The question addressed here is at which share of Mg replaced by Zn the lattice parameter a of Mg2SeS (I-42d) comes to 5.80 Å within 0.01 Å. Calculations with PET-OMAD-S in UPET provide the answer. Calculations are available only at the settings 0, 25, 50, 75 and 100 %.

The first run, at 50 %, gives 5.66 Å. The value is below the target, but one result cannot show how the setting should change. A second run at 100 % gives 5.50 Å. A linear estimate from the last two results places the target near 6 %. The closest setting available, 0 %, yields 5.80 Å. This value lies within the tolerance of the target, so the search stops here.